The target is a longitudinal speed of sound of 4.6 km/s for MgTe (zinc blende), within 0.1 km/s, and the setting to find is the share of Te replaced by Se. The runs used PBEsol in VASP. We can only run the calculations at 0, 25, 50, 75 and 100 %.

Run one, at 50 %: 4.1 km/s.

Since the result is too low and a single run shows no direction, I ran 100 % next. It gives 4.6 km/s.

The result is within the tolerance. The search is finished after two runs.